The mean nearest-neighbour distance of Ga2In3As2P3 (Imm2) depends on the biaxial strain in the (001) plane, and the task is to find the setting at which it equals 2.520 Å within 0.001 Å. All calculations use SevenNet-l3i5 in SevenNet. For this question, the available settings are -0.5, 0, +0.5 and +1 %. Runs at any setting in between cannot be made.

The search begins at 0 %, where the result is 2.510 Å. Stretching a crystal usually moves its atoms apart, as is known from physics. With the current value too low, this fixes the side on which the next setting lies, and +1 % was therefore run. Its result was 2.520 Å. This is within the tolerance, and the search ends here after two runs.